Target effective hole mass search in crystals that contain tellurium

Among 10 crystals that contain tellurium, we look for an effective hole mass of 0.41 mₑ, to within 0.01 mₑ, running GLLB-SC in GPAW for one candidate after another. Structures used here were relaxed beforehand with PBEsol.

Each candidate's band gap, known from earlier calculations, is shown in the table.

| candidate | structure | band gap (eV) |
|---|---|---|
| Sr4TeS3 | Pm-3m | 4.23 |
| BaTeSe | Fmmm | 1.13 |
| Cd5Te4Se | I-4 | 1.40 |
| Mg3Zn2CdTe6 | P31m | 2.30 |
| Zn2Be2Te2SeS | P3m1 | 2.15 |
| Mg4TeSe3 | P3m1 | 3.53 |
| SrTe | rock salt | 3.33 |
| Mg2Cd4Te3Se3 | P3m1 | 1.38 |
| GeSnTeS | R3m | 0.37 |
| Zn2Cd2Te2SeS | P3m1 | 1.45 |

For crystals that contain tellurium, a larger band gap has mostly gone with a larger effective hole mass in earlier results. The choice is guided by that. First up: Mg4TeSe3, with an effective hole mass of 0.58 mₑ. Since the result exceeds the target, Zn2Be2Te2SeS follows, with a smaller band gap of 2.15 eV, and yields 0.33 mₑ. Linear estimate: a band gap near 2.59 eV. The closest remaining candidate is Mg3Zn2CdTe6 at 2.30 eV, which yields 0.35 mₑ. Since the result falls short of the target, SrTe follows, with a larger band gap of 3.33 eV, and yields 0.41 mₑ. With a result matching 0.41 mₑ, this crystal is the one looked for. It took four runs.